At which biaxial strain in the (001) plane does the minimum direct gap of MgZnF4 (P-42_1m) reach 5.07 eV, within 0.01 eV? This is determined by calculations with PBE in Quantum ESPRESSO. Only the settings -1, 0, +1 and +2 % are available for calculation.

At 0 %, 5.04 eV is obtained. Too low, but one run does not show which way to go. At +2 %, 4.91 eV is obtained.

Wrong direction. A run on the other side, at -1 %, gives 5.07 eV. The value is within the tolerance, and the search was stopped here, after three runs.

The runs are summarised in the following table, in order of execution.

| strain (%) | minimum direct gap (eV) |
|---|---|
| 0 | 5.04 |
| 2 | 4.91 |
| -1 | 5.07 |